The question here is at which biaxial strain in the (100) plane the in-plane stress of TaNbMo2P4 (Imm2) reaches 6.3 GPa, within 0.6 GPa. I answer it with calculations using PBE in VASP. The setup allows runs at -1.6, -0.8, +0.8 and +1.6 %, with no settings in between or beyond these.

First run: at +0.8 %, the value is 3.2 GPa.

The value so far is too low. Since more stretching needs more tensile stress, the next run moves to +1.6 %, which gives 6.2 GPa.

The result is within the tolerance, so no further runs are needed. The search took two runs in total.